At which biaxial strain in the (0001) plane does the in-plane stress of ZrTiPb2O6 (R3m) come to -3.26 GPa, within 0.30 GPa? We find out with r2SCAN in the unnamed code. The runs exist for -1, -0.5, +0.5 and +1 %, and for no other settings.

Run one uses +1 % and yields 2.93 GPa. Our current result is too high. Because more stretching needs more tensile stress, we choose +0.5 % next. That run gives 1.49 GPa. We draw a straight line through the last two results. It hits the target near -1.15 %. We run at -1 %, the closest setting, and get -3.08 GPa. We are within the tolerance now, and the search stops after three runs.

The table lists every run above in the order it was made.

```
strain (%)	in-plane stress (GPa)
1	2.93
0.5	1.49
-1	-3.08
```